To find the thickness of a film with (10-11) faces at which MgB2 (P6/mmm) attains a mean nearest-neighbour distance of 1.924 Å, within 0.002 Å, we performed a series of PBEsol calculations with the unnamed plane-wave code. Since runs are possible only at 6.3, 8.5, 10.6 and 12.7 Å, the answer is restricted to these values.

At 10.6 Å, the initial run gives 1.935 Å. With the value above the target and only one run available, we probed the dependence with a calculation at 12.7 Å, which gives 1.950 Å. The value moved away from the target with the last step, so a run on the opposite side, at 6.3 Å, was carried out and gives 1.906 Å. As the target is bracketed by 6.3 Å and 10.6 Å, we next calculated at 8.5 Å, which lies between them, and found 1.923 Å. This is close enough to the target of 1.924 Å to fall within the tolerance, which ended the search.

The table below lists all of the runs described above in the order in which they were performed.

```
thickness (Å)	mean nearest-neighbour distance (Å)
10.6	1.935
12.7	1.950
6.3	1.906
8.5	1.923
```